Identifying a crystal with a required band gap among crystals of space group R3 that contain nitrogen

The aim of this search is to identify, among 14 crystals of space group R3 that contain nitrogen, one whose band gap equals 2.89 eV to within 0.20 eV. Each candidate was calculated individually with VASP 6.6.1 at the PBE level.

The table below gives the mean nearest-neighbour distance of each candidate, taken from earlier calculations.

| candidate | mean nearest-neighbour distance (Å) |
|---|---|
| ZrHfMo4N6 | 2.2071 |
| Sc3GaIn2N6 | 2.0657 |
| Ga2InN3 | 1.9990 |
| ScAl5N6 | 1.9168 |
| AlGa5N6 | 1.9400 |
| Al5InN6 | 1.9232 |
| AlGa2N3 | 1.9295 |
| Al5BN6 | 1.7696 |
| Ti2Ni2N3F3 | 1.9690 |
| Al2GaN3 | 1.9123 |
| AlIn5N6 | 2.0612 |
| Zr6CN3 | 2.2753 |
| TaWMoN3 | 2.2010 |
| Hf3Si3N8 | 1.8082 |

Earlier results for crystals of space group R3 that contain nitrogen show that those with a larger mean nearest-neighbour distance mostly have a smaller band gap, and this trend was used to guide the choice of candidates.

The first calculation, for TaWMoN3, yields a band gap of 0.00 eV.

Since the result is too low, a candidate with a smaller mean nearest-neighbour distance was selected, namely Al5InN6 (1.9232 Å), which gives 2.83 eV.

This crystal meets the requirement, and no further candidates were examined.